**Finding the strain along [100] under uniaxial stress for a target volume per atom in Sc5AlN6 (C2/m)**

The workflow varies the strain along [100] under uniaxial stress for Sc5AlN6 (C2/m). It stops when the calculated volume per atom is within 0.006 Å³ of 11.088 Å³. All runs use MACE-MPA-0 in MACE 0.3.16. Runs are possible only at the following settings: -1, -0.5, 0, +0.5 and +1 %.

The starting setting is -0.5 %. The calculated value there is 10.997 Å³. The value so far is too low. Since stretching a crystal usually gives it more volume, the next setting is taken from the side this points to. That setting is 0 %. It gives 11.028 Å³. A linear estimate from the last two runs puts the target near +0.97 %. The closest setting that can be used is +1 %. It gives 11.090 Å³. This meets the tolerance. The workflow ends the search.